The search described below seeks the pressure at which V2ZnO6 (C2/m) has a minimum direct gap of 2.47 eV, within 0.01 eV, with every run done with r2SCAN in GPAW 26.7.0. Runs are available at 0, 2, 4, 6 and 8 GPa and at no other settings, which means the setting in question can only be one of these.

The initial run is made at 0 GPa and gives 2.52 eV. The first run sat at one end of the available settings, and its value came out too high. That left settings on one side only, so the search moved to 4 GPa, which gave 2.43 eV. A straight line through the last two runs reaches the target at about 2.2 GPa, so the nearest available setting, 2 GPa, is taken next and gives 2.47 eV. This satisfies the tolerance, and the search is complete.

The table below lists every run described above, in the order in which it was carried out.

```
pressure (GPa),minimum direct gap (eV)
0,2.52
4,2.43
2,2.47
```